## Strain along [110] under uniaxial stress as a handle on the volume per atom of LiLaAg2 (P4/mmm)

Task: find the strain along [110] under uniaxial stress at which the volume per atom of LiLaAg2 (P4/mmm) reaches 23.63 Å³, within 0.01 Å³. Each trial is a PW91 calculation in SIESTA 5.4.2. Runs can only be set up at the following settings: -1.6, -0.8, 0, +0.8 and +1.6 %.

Starting at -0.8 %, the result is 23.57 Å³. So far the result is too low, and it is known that stretching a crystal usually gives it more volume. The search therefore continues with +0.8 % and obtains 23.63 Å³. This result lies within the tolerance, and the search ends here.